We want the mean nearest-neighbour distance of GeBi2Te2Se2 (I-4m2) to come to 2.9084 Å, give or take 0.0050 Å, by changing the pressure. Each run is a calculation with PET-OMat-S in UPET 0.3.1. Only the following settings are available for runs: 0, 2, 4 and 8 GPa.

The first run, at 0 GPa, gives 2.9403 Å.

The value so far is too high. Since pressure usually brings the atoms closer together, the next setting should be 4 GPa. The run at 4 GPa gives 2.8816 Å.

The linear estimate from the last two runs is about 2.2 GPa. The nearest setting we can use is 2 GPa, and it yields 2.9066 Å.

This result is close enough to the target of 2.9084 Å, and we stop here after three runs.

Here is the full list of runs from this exercise, kept in the order of calculation.

| pressure (GPa) | mean nearest-neighbour distance (Å) |
|---|---|
| 0 | 2.9403 |
| 4 | 2.8816 |
| 2 | 2.9066 |